# Biaxial strain in the (110) plane as a control parameter for the mean nearest-neighbour distance of Sr2TiMoO6 (I4/m)

The question addressed here is the biaxial strain in the (110) plane needed for the mean nearest-neighbour distance of Sr2TiMoO6 (I4/m) to reach 2.1174 Å within 0.0004 Å. It is answered by PBEsol calculations run in the unnamed code. Calculations are available only at -1, 0, +1 and +2 %.

The search starts at 0 %, where the result is 2.1145 Å. So far the value is too low. It is known that stretching a crystal usually moves its atoms apart. The next run accordingly used +2 % and obtained 2.1183 Å. The runs at 0 % and +2 % fall on either side of the target. A run at +1 %, between the two, gives 2.1174 Å. This meets the target 2.1174 Å within the tolerance, and no further run is needed.